A target formation energy among crystals that contain phosphorus

Question: which of 11 crystals that contain phosphorus has a formation energy of −0.898 eV/atom, within 0.030 eV/atom? The formation energy is calculated with r2SCAN-L in VASP, one candidate at a time. From earlier calculations, the candidates have the following mean nearest-neighbour distances:

| candidate | mean nearest-neighbour distance (Å) |
|---|---|
| BaPH (R3m) | 1.9045 |
| CrMoP2 (P-3m1) | 2.3680 |
| Al4PN3 (P3m1) | 1.9413 |
| B5As4P (R3m) | 2.0365 |
| CdGeP2 (I-42d) | 2.4013 |
| CrP (NiAs type) | 2.3241 |
| MgGeP2 (I-42d) | 2.3843 |
| MoP (NiAs type) | 2.4665 |
| AlP (WC type) | 2.5505 |
| AlP (zinc blende) | 2.3622 |
| AlP (P4_2/mnm) | 2.3460 |

Among crystals that contain phosphorus, those whose mean nearest-neighbour distance is larger have mostly shown a higher formation energy in earlier results. The search uses this as a guide.

1. The search starts with AlP (P4_2/mnm), which gives −0.672 eV/atom.
2. The result is too high. Next comes CrP, whose mean nearest-neighbour distance is smaller (2.3241 Å). It gives −0.439 eV/atom.
3. CrP breaks the rule of thumb and moves away from the target. Since mean nearest-neighbour distance is not all that counts, the search goes on. To come down, the next choice is B5As4P, whose mean nearest-neighbour distance of 2.0365 Å is smaller. It gives −0.134 eV/atom.
4. The result for B5As4P moved away from the target, against the rule of thumb, so mean nearest-neighbour distance is not all that counts. The search goes on. To come down, the next choice is BaPH, whose mean nearest-neighbour distance of 1.9045 Å is smaller. It gives −0.902 eV/atom.

This is the crystal that was wanted, and the search ends.